This search looks for the biaxial strain in the (001) plane that gives GeO2 (rutile) a strain normal to the plane of -0.630 %, to within 0.100 %. Each run is a PBEsol calculation in Quantum ESPRESSO. Runs can be made at -2, -1, +1 and +2 % only.

The first run is made at +2 %. The result is -1.154 %. So far the value was too low. The search moved to +1 % because a crystal that is stretched in a plane usually gets thinner across it. This run gave -0.601 %. This is within the tolerance, and the search ended.